**Target minimum optical phonon frequency within crystals of space group P4_2/mnm**

Which of 13 crystals of space group P4_2/mnm has a minimum optical phonon frequency of 27 cm⁻¹, within 6 cm⁻¹? The minimum optical phonon frequency is calculated with PBEsol in VASP 6.6.1, one candidate at a time.

The table lists the bulk modulus of every candidate, taken from earlier calculations.

```
candidate  bulk modulus (GPa)
Ge                      57.52
Ta2ZnO6                200.94
AlN                    190.33
CdO                     91.49
SiO2                   293.94
ZnSe                    59.25
BeO                    204.38
InP                     61.12
MgP2O6                 242.31
MgAs2O6                196.50
ZnO                    132.48
ZrO2                   210.63
GeO2                   230.60
```

Earlier results for crystals of space group P4_2/mnm show that those with a higher bulk modulus mostly have a higher minimum optical phonon frequency. This guides the choice here.

The search starts with MgP2O6, which gives 125 cm⁻¹.

That is too high, so a crystal with a lower bulk modulus is next: ZnO, at 132.48 GPa. It gives 38 cm⁻¹.

Joining the last two results by a straight line points to a bulk modulus of about 118.59 GPa. Among the rest, CdO, at 91.49 GPa, is closest. Its result is 24 cm⁻¹.

That matches the target of 27 cm⁻¹, so this is the crystal sought. The search ends after three runs.